### Looking for the biaxial strain in the (001) plane that gives Al4GaAs2P3 (Imm2) the wanted mean nearest-neighbour distance

Task: tune the biaxial strain in the (001) plane until Al4GaAs2P3 (Imm2) has a mean nearest-neighbour distance of 2.419 Å, within 0.001 Å. All runs are PBE in VASP 6.6.1. The available settings are limited to 0, +1, +2 and +3 %, and the answer must be sought among these.

First run at 0 %: 2.403 Å. The value so far is too low. Since stretching a crystal usually moves its atoms apart, the next run uses +1 %, which gives 2.411 Å. A straight line through the last two runs hits the target at about +2.0 %. The nearest available setting is +2 %, which gives 2.419 Å. Close enough to 2.419 Å, so we're done.